# The biaxial strain in the (001) plane at which NdBi2BrO4 (P4/mmm) attains a given strain normal to the plane

To determine the biaxial strain in the (001) plane at which NdBi2BrO4 (P4/mmm) attains a strain normal to the plane of -1.2 %, within 0.2 %, a series of PBEsol calculations was carried out in VASP. Only the settings -2.4, -1.2, +1.2 and +2.4 % can be examined, as the runs are restricted to these values.

The first calculation, at +2.4 %, gives -2.1 %.

It is known that a crystal that is stretched in a plane usually gets thinner across it. As the result so far was too low, the search continued with -1.2 %, yielding 1.2 %.

A linear estimate based on the two most recent runs places the target near +1.4 %, so the next calculation is made at +1.2 %, the closest available setting. It yields -1.1 %.

This is close enough to the target of -1.2 %, and the search ended after three runs.